**Looking through crystals that contain phosphorus for a target mean nearest-neighbour distance**

The question was which of 10 crystals that contain phosphorus comes to a mean nearest-neighbour distance of 2.5470 Å, within 0.0200 Å. I calculated the mean nearest-neighbour distance one candidate at a time with PBEsol in VASP.

The table below lists the mean atomic mass of each candidate, which was already known.

```
candidate  structure  mean atomic mass (u)
In3Sb2P         Imm2                 103.2
Cu3PS4        Pmn2_1                  43.7
ZnAuP3          C2/m                  71.1
Zn3AsP          Cmme                  60.4
TaNb5AsP5         Cm                  72.9
CdGeSbP          R3m                  84.4
CdGeBiP          R3m                 106.2
Na2CuP          Cmcm                  35.1
KPCO             R3m                  24.5
Zr2PN         P4/mmm                  56.9
```

Since earlier results for crystals that contain phosphorus show that a higher mean atomic mass mostly comes with a larger mean nearest-neighbour distance, I let this guide the choice. To begin with I took In3Sb2P, which gave 2.6430 Å. That is too high, so next I took a crystal with a lower mean atomic mass: CdGeSbP, whose mean atomic mass is 84.4 u. It gave 2.5351 Å. That makes this crystal the one being looked for, and the search stops here.